### Finding the share of Zn replaced by Cd at which Zn4SeS3 (Cm) reaches a given lattice parameter a

We want to find the share of Zn replaced by Cd that brings the lattice parameter a of Zn4SeS3 (Cm) to 14.35 Å, with a tolerance of 0.07 Å, using PBEsol calculations in VASP 6.6.1. Only the settings 0, 25, 50, 75 and 100 % are open to calculation, so the search proceeds over this list alone.

A first calculation at 100 % yields 15.40 Å.

With the first setting taken from one end of the range, the value it gives is too high, and so the search can only continue in one direction. Moving on to 75 %, we obtain 15.16 Å.

The value moved the right way, though not far enough. A run further on, at 50 %, gives 14.95 Å.

That moved towards the target without reaching it, so the next run goes on to 25 % and yields 14.56 Å.

The straight line through the two latest runs meets the target at about 12 %. Taking the nearest available setting, 0 %, we find 14.23 Å.

No available setting meets the tolerance. The target of 14.35 Å lies between the results for the neighbouring settings 0 % and 25 %, but both miss it by too much. Of the two, 0 % comes closest, giving 14.23 Å, and a straight-line interpolation between them places the target at about 9 %.